**Search among crystals that contain sodium by mean nearest-neighbour distance**

Calculations with PBE in the unnamed plane-wave code, done for one candidate at a time, are used to find which of 14 crystals that contain sodium has a mean nearest-neighbour distance of 2.43 Å, within 0.05 Å. For each candidate, the table gives the known mean atomic mass.

```
candidate          mean atomic mass (u)
K2Na2GeSe4 (Fddd)                    57
NaCr2S4 (P2/m)                       36
Na2V2S3O3 (R3m)                      29
NaLiI6O16 (P-4)                      44
NaScInHg (P4/nmm)                    96
NaLiCu2O4 (P-1)                      28
Na7InO4 (C2/m)                       28
Na3PO4 (I-42m)                       20
Na2CdSi (F-43m)                      47
NaMnAsO4 (Pnma)                      31
Na3LiC2O6 (Cm)                       16
NaBiS2 (R-3m)                        74
KNaInHg (P4/nmm)                     94
Na5LiS6 (Amm2)                       26
```

Guiding the choice is a trend seen in earlier results for crystals that contain sodium: a higher mean atomic mass mostly goes with a larger mean nearest-neighbour distance.

The first candidate is NaLiCu2O4, with a mean nearest-neighbour distance of 1.95 Å. For Na2CdSi, chosen for its higher mean atomic mass of 47 u after a result that was too low, the calculation gives 3.02 Å. Next is NaCr2S4, with a mean atomic mass of 36 u, closest among the remaining candidates to the estimate of 37 u from a straight line through the last two results. It gives 2.45 Å. This is the crystal that was looked for, and the search ends here.